Crystals of three elements: identification of a crystal with a target minimum direct gap

Among 15 crystals of three elements, one with a minimum direct gap of 1.36 eV (tolerance 0.09 eV) is sought. Each candidate is calculated in turn at the vdW-DF-C09 level in SIESTA. The crystal structures had been relaxed with rev-vdW-DF2 before these calculations.

The table below gives the mean atomic mass for each candidate.

| candidate | structure | mean atomic mass (u) |
|---|---|---|
| MgPbO2 | Amm2 | 65.9 |
| MgGeO2 | Amm2 | 32.2 |
| Mo2Te3S | Cm | 101.1 |
| GaSBr | Pmmn | 60.6 |
| GeSb2Te4 | R3m | 118.1 |
| MgSnO2 | Amm2 | 43.8 |
| AlBN2 | Amm2 | 16.5 |
| Mo4Te7Se | Pm | 113.0 |
| AlBN2 | P-6m2 | 16.5 |
| LuSBr | Pmmn | 95.6 |
| Al3B5N8 | Imm2 | 15.4 |
| Ge2TeSe | Pmc2_1 | 88.0 |
| SnBi4Te7 | P-3m1 | 154.0 |
| BSbN2 | Amm2 | 40.1 |
| Sc2Ge2Te5 | P-3m1 | 97.0 |

Among crystals of three elements, a higher mean atomic mass has mostly been found together with a smaller minimum direct gap in earlier results. This trend is used to select candidates. The search starts with AlBN2 (Amm2), which gives 3.10 eV. Too high. Moving to a higher mean atomic mass, the next run is Mo2Te3S (mean atomic mass 101.1 u), with a result of 0.98 eV. A straight line through the last two results puts the target at a mean atomic mass of about 85.9 u. Of the remaining candidates, Ge2TeSe comes nearest (88.0 u), and it gives 0.44 eV. Contrary to expectation, Ge2TeSe lies further from the target. Factors other than the mean atomic mass evidently matter, and the search goes on. Since the value is below the target, MgSnO2 is chosen next for its lower mean atomic mass of 43.8 u. It yields 1.32 eV. The result matches the target, which identifies this crystal as the one sought and ends the search.